Which biaxial strain in the (110) plane gives Al4SbAs2P (I-4) a minimum direct gap of 0.79 eV? The tolerance is 0.01 eV. Runs with PBEsol in VASP 6.6.1 settle this. Runs are available only at the following settings: 0, +0.8, +1.6 and +2.4 %.

The search starts at 0 %. The value there is 0.99 eV. The opening run used the extreme setting at one end. Its value lay above the target. The remaining candidates all lie on one side of it. Of these, +1.6 % comes next. It yields 0.87 eV. A linear estimate from the last two runs puts the target near +2.67 %. The run is made at +2.4 %, the closest setting. The result is 0.79 eV. This value counts as a match for the target of 0.79 eV. The search ends here.